The aim is to identify the biaxial strain in the (001) plane for which the minimum direct gap of Ba2ZrTiO6 (Fm-3m) equals 1.97 eV to within 0.02 eV. This is addressed by calculations with SIESTA 5.4.2 at the PBEsol level. Runs are possible at 0, +1.5, +3 and +4.5 % only, and no other settings were considered.

A first run at +1.5 % gives 2.18 eV. With the value too high and the direction of change not yet known, a second setting, 0 %, is tried. This gives 2.29 eV.

The last two runs define a straight line that meets the target near +4.4 %. The closest setting that can be used is +4.5 %, which gives 1.98 eV. The search ends at +4.5 %, which gives 1.98 eV and thus meets the target after three runs.